This section describes a search for the pressure that brings the elastic constant C11 of ZnO (zinc blende) to 177 GPa, with a tolerance of 1 GPa. All runs use PBEsol in VASP. Calculations can be performed only at 0, 1.5, 3 and 6 GPa.

At 3 GPa, a value of 183 GPa is obtained in the first run. As the value exceeds the target and the direction of change is not yet known, a further run at 0 GPa is carried out. It yields 171 GPa.

A linear estimate places the target at about 1.5 GPa. Since 1.5 GPa is the nearest setting available, the next run is made there, with a result of 177 GPa. The search therefore ends, the target of 177 GPa having been reached within the tolerance after three runs.

The runs described in this section are collected below in the sequence in which they were made.

| pressure (GPa) | C11 (GPa) |
|---|---|
| 3 | 183 |
| 0 | 171 |
| 1.5 | 177 |